Searching crystals of space group P3m1 for a target maximum zone-centre phonon frequency without LO shift

This search asks which of 13 crystals of space group P3m1 has a maximum zone-centre phonon frequency without LO shift of 704.4 cm⁻¹ to within 20.0 cm⁻¹. Candidates are calculated one by one with PET-MAD-S 1.6+D3(BJ), using UPET.

From earlier calculations, the candidates have the following volumes per atom.

| candidate | volume per atom (Å³) |
|---|---|
| Al4Te2SeS | 26.974 |
| AlGa2InSb4 | 30.031 |
| Cd4Hg2TeS5 | 26.576 |
| AgAuIBr | 28.997 |
| ScAl2Ga3P6 | 21.012 |
| AlBPN | 11.349 |
| TiAsCl | 20.599 |
| HfSn3SeS7 | 23.257 |
| GaInTeSe | 29.771 |
| SiGe2Sn | 24.847 |
| GaInAsN | 18.664 |
| MgZnSe2 | 24.113 |
| W2MoS6 | 17.841 |

Earlier work on crystals of space group P3m1 shows that their maximum zone-centre phonon frequencies without LO shift mostly fall as their volumes per atom grow, so the volume per atom of a candidate is a fair guide to its maximum zone-centre phonon frequency without LO shift.

The search begins with Cd4Hg2TeS5. Its calculated maximum zone-centre phonon frequency without LO shift is 297.4 cm⁻¹.

This is too low, so we go to a crystal with a smaller volume per atom: W2MoS6, whose volume per atom is 17.841 Å³. It gives 443.4 cm⁻¹.

The result is below the target. Next is AlBPN, with a smaller volume per atom of 11.349 Å³, which gives 809.6 cm⁻¹.

To sum up the search: to reach 704.4 cm⁻¹, the wanted crystal would need a volume per atom somewhere between 11.349 Å³ and 17.841 Å³. This follows from the rule we used and from the results we already have. Among the candidates not yet tried, none has a volume per atom in that range, so we end the search here. The best we reached was 809.6 cm⁻¹, for AlBPN.